# Finding the strain along [0001] under uniaxial stress at which HfSe2 (CdI2 type) reaches a given volume per atom

For HfSe2 (CdI2 type), a volume per atom of 25.7 Å³ is wanted, with a tolerance of 0.1 Å³. The strain along [0001] under uniaxial stress is changed from run to run, and the volume per atom is calculated each time with optB88-vdW in SIESTA. The choice of settings is limited, since a run can be set up only at -1.5, 0, +1.5 and +3 %.

The search is started at 0 %, where 25.3 Å³ is obtained. A value that is too low has been obtained. As stretching a crystal usually gives it more volume, the next run is made at +1.5 %. This run yields 25.6 Å³. The result is close enough to the target, 25.7 Å³, and no further runs are needed. In total, two runs were made.